Using UPET with PET-OMAD-S, we searched for the biaxial strain in the (0001) plane that brought the density of ZnAl2 (P-3m1) to 4.351 g/cm³, within a tolerance of 0.008 g/cm³. Only the settings -3, -2, -1 and 0 % were available for the calculations.

The starting point was −1 %, with a result of 4.284 g/cm³. The result was too low, so the next setting was taken on the side indicated by the relation that stretching a crystal usually lowers its density. −2 % was then calculated, giving 4.327 g/cm³. A linear estimate from the last two runs placed the target near −2.6 %. The run at −3 %, the closest available setting, yielded 4.369 g/cm³. No available setting met the target. The target of 4.351 g/cm³ lay between the results for −3 % and −2 %, which are neighbouring settings, but neither result fell within the tolerance. The closest was −3 %, with 4.369 g/cm³. Linear interpolation between the two results placed the target at about −2.6 %.